Question: which biaxial strain in the (110) plane brings the density of BAs (zinc blende) to 5.07 g/cm³, within 0.01 g/cm³? Method: PBEsol in SIESTA 5.4.2. The settings that can be computed are -1, 0, +1 and +2 %.

The first calculation is done at 0 %. It gives 5.15 g/cm³. So far the result is too high. Since stretching a crystal usually lowers its density, the search moves to +2 %. The value there is 4.97 g/cm³. A straight line through the last two runs reaches the target at about +0.9 %. The nearest available setting is +1 %. It gives 5.06 g/cm³. This is within the tolerance of the target. The search ends.